Here we search for one setting. What strain along [001] under uniaxial stress brings the transverse strain of Zr3Ti4N7 (C2/m) to −0.37 %? We accept any result within 0.04 %. The runs use the unnamed code with PBEsol. The answer must come from the settings we can actually run. Those are -1.6, -0.8, +0.8 and +1.6 %, and only those.

Run one, at −1.6 %, gives 0.36 %.
We are too high at the moment. Recall that a crystal that is stretched in one direction usually shrinks across it. This points us to −0.8 %, which gives 0.18 %.
Draw a straight line through the last two runs. It reaches the target at about +1.64 %. The nearest available setting is +1.6 %. It gives −0.35 %.
This is within the tolerance, and the search ends. In total we made three runs.